# Candidates for a target volume per atom among crystals of three elements

Among 11 crystals of three elements, one with a volume per atom of 18.9 Å³, within 0.5 Å³, is sought. Calculations use MACE-MPA-0+D3(BJ) in MACE, one candidate per run.

The table below gives the mean atomic mass of every candidate, which is known beforehand.

| candidate | structure | mean atomic mass (u) |
|---|---|---|
| Sc3AlN4 | Cmmm | 27.23 |
| GaInSe2 | R3m | 85.62 |
| HfSn3S8 | C2/m | 65.92 |
| La3ReO8 | Cmcm | 60.91 |
| MgPbO3 | R3c | 55.90 |
| ZnSnO2 | Pm | 54.02 |
| InAlN2 | I-42d | 42.45 |
| LaScO3 | I4/mcm | 46.37 |
| MoSeS | P-3m1 | 68.99 |
| TiGeO4 | P2_1/c | 30.75 |
| Hf4Se7S | Cm | 108.23 |

For crystals of three elements, earlier results show that those with a higher mean atomic mass mostly have a larger volume per atom. The next candidate is chosen on this basis. The search starts with InAlN2, which gives 12.6 Å³. Since the value falls short of the target, MoSeS is chosen next for its higher mean atomic mass of 68.99 u. Result: 19.0 Å³. This crystal meets the target of 18.9 Å³ within tolerance. The search ends after two runs.